# Which of the crystals that contain barium has the required maximum zone-centre phonon frequency without LO shift

Target: a maximum zone-centre phonon frequency without LO shift of 268.81 cm⁻¹, within 40.00 cm⁻¹, among 15 crystals that contain barium. Candidates were calculated one by one with PBEsol in VASP 6.6.1. The bulk modulus of each candidate is already known from earlier calculations:

```
candidate	bulk modulus (GPa)
BaMoO3 (cubic perovskite)	197.07
BaGaSnH (P3m1)	42.24
Ba6GeO8 (Fm-3m)	82.56
BaPCl (Cc)	34.30
BaAl2 (cubic Laves)	46.76
BaAsH (R3m)	32.54
BaSrPb2O6 (Fm-3m)	119.57
BaSrBi (Imm2)	25.90
BaCaNb2O6 (Fm-3m)	189.99
BaCd2Sb2 (P-3m1)	41.46
Ba2CaWO6 (I4/m)	123.37
Ba4Te3Se (Pm-3m)	33.69
BaHf2SnO6 (P4/mmm)	177.33
BaAl2Si2 (I4/mmm)	50.34
BaCd (CsCl type)	24.33
```

Among earlier results for crystals that contain barium, those with a higher bulk modulus mostly have a higher maximum zone-centre phonon frequency without LO shift, which guides the choice here.

We began with BaAl2Si2, which gives 345.65 cm⁻¹. The value is too high, so the next candidate, BaCd2Sb2, has a lower bulk modulus (41.46 GPa). It yields 139.18 cm⁻¹. The result is below the target, so we moved to BaAl2, whose bulk modulus is higher at 46.76 GPa. It gives 270.12 cm⁻¹. So this is the one, and the search is complete after three runs.